# Dependence of the lattice parameter c of AlB5N6 (P3m1) on pressure

Calculations with PBEsol in VASP 6.6.1 are used to locate the pressure at which the lattice parameter c of AlB5N6 (P3m1) equals 13.0579 Å to within 0.0050 Å. Runs are available only at 0, 3, 6 and 9 GPa.

At 0 GPa, the starting point, the result is 13.1553 Å.

The result so far is too high. Since pressure usually shortens the lattice parameters, the next run uses 6 GPa, which gives 13.0870 Å.

A linear estimate from the last two runs puts the target near 8.6 GPa. The closest setting available is 9 GPa, and it yields 13.0548 Å.

The value falls inside the tolerance, and the search ends here.